Which of the crystals of three elements reaches a target effective electron mass

Among 14 crystals of three elements, we look for one with an effective electron mass of 0.099 mₑ, within 0.020 mₑ, calculating each candidate separately with PBEsol+D3 in SIESTA 5.4.2. Earlier calculations give the minimum direct gap for every candidate, as shown in the table.

| candidate | structure | minimum direct gap (eV) |
|---|---|---|
| Cd4Te3S | Pmm2 | 0.6 |
| Rb4HCl3 | P4/mmm | 3.5 |
| Al2InP3 | P3m1 | 2.0 |
| LiMgAs | half-Heusler | 1.8 |
| Ca2AsBr | R-3m | 1.7 |
| GaAgTe2 | I-42d | 0.4 |
| K2SiF6 | Fm-3m | 7.7 |
| Al2InAs3 | P3m1 | 1.0 |
| Mg3Te2S | I-4m2 | 2.3 |
| Zn4TeS3 | P3m1 | 0.4 |
| KPbF3 | cubic perovskite | 2.8 |
| Mg5Te4Se | I-4 | 2.5 |
| Al2InSb3 | P3m1 | 0.8 |
| MgCd2Te3 | P3m1 | 1.3 |

Within crystals of three elements, those with a larger minimum direct gap have mostly shown a larger effective electron mass in earlier results, and this guides the search.

We start with Mg3Te2S, which gives 0.217 mₑ.

Since the value is too high, we turn to MgCd2Te3, with a smaller minimum direct gap of 1.3 eV. The result is 0.097 mₑ.

That matches the target of 0.099 mₑ, so this is the crystal that was sought.